A band gap of 2.26 eV, within 0.01 eV, was sought for CeO2 (CdI2 type) by varying the pressure. All runs were performed with r2SCAN+rVV10 in the unnamed plane-wave code. The settings available for the runs are limited to -1, 0, 0.3, 0.7, 1.5, 3, 5, 7.5 and 10 GPa.

At 0 GPa, the first calculation yielded 2.52 eV.

As the value was too high and the direction of change was not yet known, a second run was made at 1.5 GPa. It gave 2.45 eV.

By a linear estimate, the target is reached at about 5.57 GPa. The run at the nearest setting, 5 GPa, yielded 2.35 eV.

A linear estimate from the last two runs places the target near 8.15 GPa. The run was made at 7.5 GPa, the closest setting available, and gave 2.30 eV.

According to a straight line through the two latest results, the target lies at about 9.50 GPa. At 10 GPa, the nearest possible setting, 2.27 eV was obtained.

With this, the target was reached to within the tolerance after five runs in total.